Calculations with PET-MAD-S 1.6 in UPET 0.3.1 were made, one candidate at a time, to find which of 9 crystals that contain aluminium had a density of 4.593 g/cm³ within 0.050 g/cm³.

Known values of the mean atomic mass for the candidates were as follows:

```json
[
  {"candidate": "Al3InSb4", "structure": "P-4m2", "mean atomic mass (u)": 85.35},
  {"candidate": "Al2In2SeS5", "structure": "C2", "mean atomic mass (u)": 52.29},
  {"candidate": "AlGaIn2Te4", "structure": "I-42m", "mean atomic mass (u)": 104.59},
  {"candidate": "Al3Ga2InSb6", "structure": "P31m", "mean atomic mass (u)": 88.81},
  {"candidate": "AlIn4BAs5P", "structure": "Cm", "mean atomic mass (u)": 75.22},
  {"candidate": "Zr2AlSb", "structure": "Pmn2_1", "mean atomic mass (u)": 82.80},
  {"candidate": "YScAl2N4", "structure": "Cmmm", "mean atomic mass (u)": 30.48},
  {"candidate": "Al3Ag", "structure": "P-6m2", "mean atomic mass (u)": 47.20},
  {"candidate": "Mg4Al3In", "structure": "R-3m", "mean atomic mass (u)": 36.62}
]
```

For crystals that contain aluminium, a higher mean atomic mass had mostly gone with a higher density in earlier results, and this was used to decide which candidate to try. The calculation for Al3Ga2InSb6, taken first, gave 4.894 g/cm³. The result was too high. Next came Al3InSb4, with a lower mean atomic mass of 85.35 u, which gave 4.599 g/cm³. This was the crystal that was sought, and the search stopped after two runs.